Calculations with PBE in VASP 6.6.1 were performed for one candidate at a time, in order to identify among 11 crystals that contain calcium one whose transverse speed of sound is 2.37 km/s, within 0.09 km/s.

Earlier calculations have provided the volume per atom for each candidate. These values are given below.

| candidate | structure | volume per atom (Å³) |
|---|---|---|
| Ca4SnPbO8 | P2/m | 13.90 |
| CaTe | rock salt | 32.75 |
| CaLi2MgP2O8 | P-3 | 10.69 |
| Ca2ZnCdSe4 | P4/mmm | 24.39 |
| BaCaSn2O6 | Fm-3m | 14.03 |
| Ca3PF3 | Pm-3m | 21.29 |
| CaCdAsI | Pmm2 | 39.83 |
| Ca4Al6SO12 | I-43m | 16.36 |
| CaCdSeS | Pmm2 | 30.64 |
| BaCaTi4Pb2O12 | Amm2 | 13.79 |
| CaPbS2 | P4/mmm | 25.37 |

The selection was guided by earlier results for crystals that contain calcium, in which a larger volume per atom is mostly accompanied by a lower transverse speed of sound.

The first candidate is Ca4Al6SO12, whose transverse speed of sound was calculated as 3.58 km/s. A crystal with a larger volume per atom was needed after this high value, and CaCdSeS, at 30.64 Å³, was calculated, giving 1.54 km/s. According to a linear estimate, a volume per atom of about 24.83 Å³ is required. The nearest candidate left is Ca2ZnCdSe4, at 24.39 Å³, which gave 2.40 km/s. This crystal was therefore identified as the one sought, after three runs.